Using PBEsol in VASP 6.6.1, the maximum atomic spin moment is calculated for one candidate after another, in order to find which of 15 crystals that contain zinc reaches 3.05 μB within 0.10 μB.

Earlier calculations give the following values of mean nearest-neighbour distance for the candidates.

```
candidate  structure  mean nearest-neighbour distance (Å)
PrScZnAg        P4mm                                2.914
Zn3CuO4         P3m1                                1.957
NbZn2Ni9      P4/mmm                                2.492
Mn2Zn3Ni      P4/mmm                                2.547
ZnCdNi4O8      F-43m                                1.954
Mn3Zn4Cr      P4/mmm                                2.560
Mn6ZnGeC2     P4/mmm                                2.033
VZnCrO4         Imma                                1.957
Zn2CuO3        I-4m2                                1.960
ZnCo2Sn       P4/mmm                                2.550
Mn3Zn4Cu        Cmmm                                2.568
Mn3Zn2Au       P-3m1                                2.593
CaMnZn        P4/nmm                                2.706
KEuZn5Pd5       Cmm2                                2.648
MnZnO3           R-3                                1.902
```

Earlier results for crystals that contain zinc show that those with a larger mean nearest-neighbour distance mostly have a larger maximum atomic spin moment. This guides the choice of candidates.

1. The first candidate is VZnCrO4, whose maximum atomic spin moment comes out as 2.64 μB.
2. As the value falls short of the target, the next candidate should have a larger mean nearest-neighbour distance. This is Mn6ZnGeC2, at 2.033 Å, which gives 2.12 μB.
3. The result for Mn6ZnGeC2 moved away from the target, contrary to the rule of thumb. The mean nearest-neighbour distance is therefore not all that determines the result. The search continues. To raise the result, the search moves to a larger mean nearest-neighbour distance: NbZn2Ni9, with 2.492 Å, gives 0.40 μB.
4. For NbZn2Ni9, the result moved in the wrong direction, which shows that the mean nearest-neighbour distance is not the sole guide. The search is continued. Since the value is too low, a candidate with a larger mean nearest-neighbour distance is chosen, namely CaMnZn (2.706 Å). The calculation gives 3.08 μB.

This crystal is therefore the one sought, and the search ends.